Among 15 films that contain oxygen, one with an electron affinity of 3.1 eV, within 0.2 eV, is sought. Candidates are calculated one at a time with HSEsol in VASP. The crystal structures were relaxed beforehand with r2SCAN.

Each candidate's band gap is known from earlier calculations and appears in the following table.

```
candidate        crystal structure    film  band gap (eV)
LaZnSbO(100)                P4/nmm   4.2 Å           1.25
Y2ScAlO6(11-20)              P-6m2   5.3 Å           4.32
HfTiO4(100)                  I-4m2   5.8 Å           4.12
MgSb2O6(100)              P4_2/mnm   9.4 Å           3.36
Y2O3(0001)                   P-3m1  11.6 Å           5.57
GeO2(0001)                  P3_221   9.5 Å           5.45
PbO2(110)                   rutile  10.6 Å           0.65
Li2TiO3(010)                  C2/c  12.8 Å           3.37
MgZnO2(001)               I4_1/amd   8.5 Å           2.90
MgV2O6(010)                   C2/m   6.9 Å           4.29
Ta2O5(110)                    C2/c   9.1 Å           4.41
HfSnO4(010)                   Pnc2   9.8 Å           3.95
CdO(11-20)                wurtzite   7.3 Å           1.84
ZrTiO4(010)                 P2_1/m   3.8 Å           5.67
BeO(100)                  P4_2/mnm  11.5 Å           7.20
```

Among films that contain oxygen, a larger band gap mostly goes with a smaller electron affinity, according to earlier results. The choice of candidate follows this.

The first candidate is PbO2(110), and its electron affinity comes out as 7.4 eV.

That lies above the target. Choosing a larger band gap leads to GeO2(0001), at 5.45 eV, which gives 4.2 eV.

By a straight line through the last two results, the target lies at a band gap of roughly 7.10 eV. Next is BeO(100) (7.20 eV), with a result of 1.0 eV.

A linear estimate puts the target near a band gap of 6.05 eV, so ZrTiO4(010), the nearest remaining at 5.67 eV, comes next. The result is 3.0 eV.

It is therefore the crystal that was sought, and no further candidates need checking.